Calculations with PBE in CP2K seek the share of Ge replaced by Si at which the mean nearest-neighbour distance of ZrGe3O8 (P2/m) equals 1.8509 Å, within 0.0050 Å. Calculations are available only at 0, 33.3, 66.7 and 100 %.

A first calculation at 100 % yields 1.8370 Å. A result that is too low at an extreme setting leaves settings on one side only. The search therefore continued with 66.7 %. This run gave 1.8494 Å. The value is within the tolerance of the target, so the search stopped.